**Target mean nearest-neighbour distance for CoSi (P2_13): search over thickness of a film with (001) faces**

For CoSi (P2_13), the thickness of a film with (001) faces giving a mean nearest-neighbour distance of 2.2829 Å within 0.0010 Å is located by calculations with PBEsol in VASP 6.6.1. Runs can be performed at 4.4, 6.6, 8.8 and 11 Å, and at no other setting.

The first run, at 8.8 Å, gives 2.2887 Å.

The result exceeds the target. To establish the direction, a second run is made at 6.6 Å. It gives 2.2827 Å.

This lies within the tolerance of the target value, and the search ends here.